Which of 10 crystals of space group Immm has a Fermi velocity of 8.776 ×10⁵ m/s, within 0.100 ×10⁵ m/s? To find out, the Fermi velocity is calculated with HSE06 in the unnamed code for one candidate at a time.

We begin from the mean nearest-neighbour distance of the candidates, taken from earlier calculations and given in the table that follows.

| candidate | mean nearest-neighbour distance (Å) |
|---|---|
| TiMo3 | 2.68 |
| NbCu2 | 2.62 |
| PtRh2 | 2.69 |
| VMo3 | 2.67 |
| TaCu2 | 2.60 |
| PtRu2 | 2.61 |
| WMo3 | 2.72 |
| NbMo3 | 2.73 |
| VPt2 | 2.68 |
| Au2Pt | 2.85 |

Earlier results for crystals of space group Immm show that those with a larger mean nearest-neighbour distance mostly have a higher Fermi velocity. We use this to guide the choice among the candidates.

Starting with VPt2, we obtain a Fermi velocity of 6.576 ×10⁵ m/s.

We are below the target, so a crystal with a larger mean nearest-neighbour distance comes next. For NbMo3, with 2.73 Å, the value is 8.727 ×10⁵ m/s.

This crystal therefore meets the target of 8.776 ×10⁵ m/s within the tolerance, and the search ends after two runs.